One of 14 crystals that contain arsenic is to be found whose longitudinal speed of sound is 10.6 km/s, to within 0.2 km/s. GFN1-xTB calculations in tblite treat one candidate at a time.

Each candidate's mean nearest-neighbour distance, as found in earlier calculations, is given in the table.

```
candidate      structure  mean nearest-neighbour distance (Å)
AlGa5As6              R3                                2.465
Al2Ga2AsP3          Amm2                                2.402
Ga4InAs5             I-4                                2.486
Al3Ga2InAs3P3         Cm                                2.398
B6AsP2N3            P31m                                1.713
Ga4SbAs2P           Amm2                                2.484
Ga3AlAs4           P-4m2                                2.468
In4AsP3               Cm                                2.586
AlGa2As3          C222_1                                2.446
B3AsP2                Cm                                1.988
Ga5As4N             Imm2                                2.323
Al4Ga3InAs2P6         Cm                                2.404
Al3As2P               Cm                                2.386
AlGa2AsP2         C222_1                                2.417
```

For crystals that contain arsenic, a larger mean nearest-neighbour distance has mostly gone with a lower longitudinal speed of sound in earlier results, and the choice follows this.

1. First candidate: B3AsP2, with 9.4 km/s.
2. The value falls short of the target, so the choice moves to a smaller mean nearest-neighbour distance. B6AsP2N3 (1.713 Å) gives 10.7 km/s.

This is the crystal sought, and the search stops here after two runs.